This search asks which thickness of a film with (001) faces gives Ag2Te (P2_1/c) a mean nearest-neighbour distance of 2.714 Å, to within 0.005 Å. Each step is a PBE calculation in VASP. Only the settings 3.9, 7.7, 11.6 and 15.5 Å are available for calculation.

Starting at 15.5 Å, we get 2.827 Å. No setting lies past the first one, and that first run gives a value that is too high. The search therefore turns to the remaining side and tries 11.6 Å, which produces 2.812 Å. The change moved the result toward the target but not all the way. A run at 3.9 Å gives 2.717 Å. That meets the target of 2.714 Å within the tolerance, so no further runs are needed.